Which of 11 films with (001) faces has an electron affinity of 2.964 eV, within 0.060 eV? The electron affinity was calculated with AM05 in SIESTA, one candidate at a time. The table lists the mean nearest-neighbour distance of the candidates, as obtained in earlier calculations.

```
candidate     crystal structure                     film  mean nearest-neighbour distance (Å)
MgS(001)              rock salt                   15.5 Å                                2.570
Ta2ZnO6(001)           P4_2/mnm                   13.7 Å                                1.916
ZnP2(001)                     –   14 Å, P at the surface                                2.233
Zn3SbP5(001)                  –  14 Å, Sb at the surface                                2.265
RbReO4(001)              I4_1/a                    6.5 Å                                1.945
Zn3AsP5(001)                  –  14 Å, As at the surface                                2.248
AgAsO2(001)                  C2                   12.6 Å                                1.925
NaBr(001)             rock salt                   11.9 Å                                2.978
YNbO4(001)                 P2/c                    5.3 Å                                1.925
PbF2(001)                  Pnma                   15.7 Å                                2.433
ZrHfO4(001)                P2_1                   10.5 Å                                2.021
```

Within films with (001) faces, the mean nearest-neighbour distance and the electron affinity have mostly moved in opposite directions in earlier results: a larger mean nearest-neighbour distance, a smaller electron affinity. That helps decide where to look.

The first candidate is PbF2(001), whose electron affinity comes out at 1.929 eV.

Too low, so we looked for a smaller mean nearest-neighbour distance. The choice is ZrHfO4(001), whose mean nearest-neighbour distance is 2.021 Å, and the result is 0.721 eV.

Contrary to the rule of thumb, ZrHfO4(001) took the value further from the target. The mean nearest-neighbour distance is evidently not the only factor, so the search carries on. Since the value is too low, the next candidate should have a smaller mean nearest-neighbour distance. That is Ta2ZnO6(001), at 1.916 Å, and it yields 4.581 eV.

A straight-line estimate through the last two results lands at a mean nearest-neighbour distance of about 1.960 Å. Since RbReO4(001), at 1.945 Å, is closest among the rest, it was run next and gave 2.954 eV.

This crystal is the one we were looking for, so the search stops here.